The aim is to find the pressure at which Zn3CdSe2S2 (P3m1) has a band gap of 0.683 eV, to within 0.010 eV. The runs use LDA+U in Quantum ESPRESSO. The structures come from an earlier relaxation with PBE. Calculations can be done at 0, 2, 4, 6 and 8 GPa and at no other setting.

The first run, at 2 GPa, gives 0.549 eV. That is too low. One run alone does not tell which way to go, so the next is at 6 GPa. It gives 0.665 eV. The last step helped but fell short, so we go on to 8 GPa, which gives 0.713 eV. Between 6 GPa and 8 GPa there are no other settings, and the target of 0.683 eV lies between their results. Neither result is within the tolerance, so no setting fits. The best we have is 6 GPa, giving 0.665 eV. A linear estimate places the target near 6.8 GPa.